The biaxial strain in the (0001) plane is varied until the volume per atom of CdTe (wurtzite) comes to 34.226 Å³, within 0.050 Å³. The runs use PBEsol in GPAW 26.7.0. A run can be set up at -0.8, 0, +0.8 and +1.6 %, but not at any other setting.

The first run, at 0 %, gives 33.869 Å³. So far the result is too low. It is known that stretching a crystal usually gives it more volume. This points to +0.8 % as the next setting, which gives 34.200 Å³. That meets the target within the tolerance, so the search finishes with two runs.